Which of 9 crystals that contain cadmium has a formation energy of -1.15 eV/atom, within 0.06 eV/atom? The formation energy is calculated with SevenNet-l3i5 in SevenNet, one candidate at a time. Known volume per atom of the candidates, from earlier calculations:

```
candidate     structure  volume per atom (Å³)
YNbCd2O6          Fm-3m                  14.7
Ga2CdSiO6         P-6m2                  12.4
MgCd2Hg3O6           Cm                  16.9
Sr2Cd5Cu5         P-6m2                  21.2
MgZn2Cd2HgO6         Cm                  14.8
ZnCd2SeS2          P3m1                  25.3
Cd3As2            Pn-3m                  27.2
Cd3SeS2              Cm                  27.4
Al2Cd4CuIr          R3m                  19.7
```

Earlier results for crystals that contain cadmium show that those with a larger volume per atom mostly have a higher formation energy. This trend guides the choice of candidates, and it applies only to crystals that contain cadmium. Starting with MgCd2Hg3O6, the calculated formation energy is -0.84 eV/atom. The result exceeds the target. Next is YNbCd2O6, whose volume per atom is smaller at 14.7 Å³, and it gives -1.86 eV/atom. A straight line through the last two results puts the target at a volume per atom of about 16.2 Å³. MgZn2Cd2HgO6 comes nearest among those left (14.8 Å³) and gives -1.25 eV/atom. The search did not find the wanted crystal. Its volume per atom should fall between 14.8 Å³ and 16.9 Å³, going by the rule followed and the results from three runs. No candidate left untried lies in that interval. The closest result was for MgZn2Cd2HgO6, with -1.25 eV/atom.